Finding a crystal with a chosen minimum direct gap among crystals of three elements

Search over 10 crystals of three elements for a minimum direct gap of 1.00 eV, within 0.20 eV. One r2SCAN calculation per candidate, run in VASP. Structures were relaxed beforehand with PBE.

Already available for all candidates is the mean atomic mass:

| candidate | mean atomic mass (u) |
|---|---|
| GaAlAs2 (R3m) | 61.64 |
| Si4GeC5 (I-4m2) | 24.50 |
| HfGeO4 (Cmmm) | 52.52 |
| HfSiO4 (Ima2) | 45.10 |
| Ag2CO3 (P2_1/m) | 45.96 |
| Rb2PtS2 (Immm) | 86.03 |
| CaTiO3 (R3m) | 27.19 |
| AlPO4 (P3_121) | 20.33 |
| Ba2AgSb (Heusler) | 126.07 |
| Ba2SO (P3m1) | 80.68 |

The choice of candidates follows a trend seen earlier for crystals of three elements. Those with a higher mean atomic mass mostly have a smaller minimum direct gap.

1. The search starts at CaTiO3, which gives a minimum direct gap of 3.54 eV.
2. The result is too high. Moving to a higher mean atomic mass, Ba2SO at 80.68 u gives 3.01 eV.
3. To bring the value down, Ba2AgSb is chosen for its higher mean atomic mass (126.07 u). Result: 0.84 eV.

That is within the tolerance around the target of 1.00 eV, so this crystal is the answer. The search took three runs.